### Finding the share of In replaced by Al that gives InN (wurtzite) the wanted transverse speed of sound

Question: which share of In replaced by Al brings the transverse speed of sound of InN (wurtzite) to 5.1 km/s, within 0.1 km/s? We use PBE calculations in the unnamed code to find out. Pick the setting from this list: 16.7, 66.7, 83.3 and 100 %. Other values cannot be run.

First we calculate at 100 %. This gives 6.1 km/s.
The first run used the setting at one end of the range, and its value is too high. Only settings on one side are left. The next run uses 83.3 %. It gives 5.1 km/s.
We are close enough to 5.1 km/s now, so we stop. In total we made two runs.